The task is to find, among 13 crystals of space group P3m1, one with a maximum zone-centre phonon frequency without LO shift of 254.69 cm⁻¹ ± 10.00 cm⁻¹. Candidates are calculated one by one with PBE+D3(BJ) in GPAW 26.7.0. The table below gives the volume per atom of each candidate, taken from earlier calculations.

```json
[
  {"candidate": "Ga2SbAs", "volume per atom (Å³)": 25.9},
  {"candidate": "WMoTe2S2", "volume per atom (Å³)": 20.2},
  {"candidate": "TiPBr", "volume per atom (Å³)": 20.7},
  {"candidate": "ZnBeS2", "volume per atom (Å³)": 16.7},
  {"candidate": "GePbP2", "volume per atom (Å³)": 26.9},
  {"candidate": "WMoSe2S2", "volume per atom (Å³)": 18.5},
  {"candidate": "CaZnAsI", "volume per atom (Å³)": 31.3},
  {"candidate": "Ga7InTe3Se5", "volume per atom (Å³)": 27.2},
  {"candidate": "HfAsI", "volume per atom (Å³)": 27.4},
  {"candidate": "SiSeS", "volume per atom (Å³)": 19.3},
  {"candidate": "Ga2SiTe", "volume per atom (Å³)": 25.8},
  {"candidate": "ZrAsBr", "volume per atom (Å³)": 25.3},
  {"candidate": "RhAsI", "volume per atom (Å³)": 22.2}
]
```

The candidates are crystals of space group P3m1. In earlier results for such crystals, a larger volume per atom mostly went with a lower maximum zone-centre phonon frequency without LO shift. This rule guides the search.

The first calculation, for WMoSe2S2, gives 437.70 cm⁻¹. Since this exceeds the target, the search moves to a larger volume per atom. ZrAsBr has 25.3 Å³ and gives 260.64 cm⁻¹. This crystal meets the target of 254.69 cm⁻¹. The search stops here.